PBEsol+D3 calculations in SIESTA are used to find, among 12 crystals that contain gallium, one with a minimum direct gap of 0.9 eV. A result within 0.1 eV counts as a match. Candidates are calculated one by one. The table lists the volume per atom of each candidate, taken from earlier calculations.

```
candidate              volume per atom (Å³)
AlGa3P4 (P-4m2)                      20.227
GaAgTeSe (I2_12_12_1)                26.729
AlGaO3 (R-3)                          9.128
AlGa4As4P (Cm)                       22.263
GaCuTeSe (I2_12_12_1)                24.079
Ga3AsP2 (I-4m2)                      20.984
Ga3AlAs4 (P-43m)                     22.727
GaInAsP (Cm)                         23.970
Ga4InAs4P (Cm)                       23.201
Ga3SbP2 (I-4m2)                      22.730
GaAl3N4 (P-43m)                      10.642
GaCuTe2 (I-42d)                      26.495
```

Earlier results for crystals that contain gallium show that a larger volume per atom mostly goes with a smaller minimum direct gap. This guides the choice of candidates.

The first candidate is GaInAsP. Its minimum direct gap comes out at 0.4 eV. Too low. AlGa4As4P is chosen next for its smaller volume per atom of 22.263 Å³. The result is 1.1 eV. Linear estimate from the last two results: volume per atom of about 22.751 Å³. Nearest remaining candidate: Ga3SbP2, at 22.730 Å³. Result: 0.5 eV. The result is below the target. The next candidate should have a smaller volume per atom. Ga3AlAs4, at 22.727 Å³, gives 0.9 eV. This crystal is the one sought. The search ends.